The target is a lattice parameter c of 8.17 Å for Ba2TiPbO6 (P4/mmm), within 0.01 Å, and the setting to find is the pressure. The runs used PBE in VASP. The available settings for runs are 0, 2.5, 5 and 10 GPa, and no others.

At 0 GPa, the first run gives 8.36 Å. The value so far is too high. Since pressure usually shortens the lattice parameters, the next run was 5 GPa, which gave 8.26 Å. A linear estimate through the last two runs gives about 9.5 GPa. 10 GPa is the nearest setting there, with 8.17 Å. That is close enough to 8.17 Å, so no further runs are needed.

All runs described above are listed below in the order they were made.

```
pressure (GPa)  c (Å)
0                8.36
5                8.26
10               8.17
```